I wanted to find the share of Sb replaced by As at which In4Sb3P (Pmm2) has a mean nearest-neighbour distance of 2.6680 Å, give or take 0.0050 Å, and used PBE in SIESTA to get there. For this I'm restricted to runs at 0, 33.3, 66.7 and 100 %.

I started at 0 % and got 2.7431 Å. With the first run placed at one end of the range of settings and its result too high, all remaining candidates lie on a single side. Among them, 33.3 % comes next, and it gives 2.6911 Å. That moves toward the target but falls short, so I pushed on to 100 %. The result is 2.6441 Å. Linearly, the last two runs point to about 66 %. I used 66.7 %, the nearest available setting, which comes out at 2.6677 Å. That meets the target within the tolerance, after four runs.